**Screening hafnium vacancies for a target defect formation energy**

Which of 8 hafnium vacancies has a defect formation energy of 2.435 eV (tolerance 0.100 eV)? Candidates are evaluated sequentially with MACE-MPA-0 in MACE 0.3.16. Earlier calculations give the outward shift of the neighbours of each candidate:

```
candidate	crystal structure	defect	mean outward shift of neighbours (Å)
ZrHf5N6	P2/m	Hf vacancy (site 1 of 3), cell of 23 atoms	0.09
ZrHf3	Pmm2	Hf vacancy (site 3 of 3), cell of 31 atoms	-0.01
Hf2CuSb3	P-4m2	Hf vacancy, cell of 23 atoms	-0.02
Zr4Hf4C3N5	Cm	Hf vacancy (site 4 of 4), cell of 31 atoms	0.12
Zr3Hf3CN5	Cm	Hf vacancy (site 1 of 3), cell of 35 atoms	0.13
HfAu2	I4/mmm	Hf vacancy, cell of 26 atoms	-0.04
HfS2	–	Hf vacancy, sheet, cell of 35 atoms	0.14
HfZn2SnO6	R3	Hf vacancy, cell of 39 atoms	0.15
```

Candidates are ordered using a trend found earlier for hafnium vacancies, in which a larger outward shift of the neighbours mostly goes with a higher defect formation energy.

1. Initial candidate: the Hf vacancy in HfAu2, with 1.791 eV.
2. The last value lies below the target. Moving to a larger outward shift of the neighbours, the Hf vacancy in ZrHf3 (-0.01 Å) is calculated, and 2.427 eV is obtained.

With this result, the crystal matching the target of 2.435 eV is found.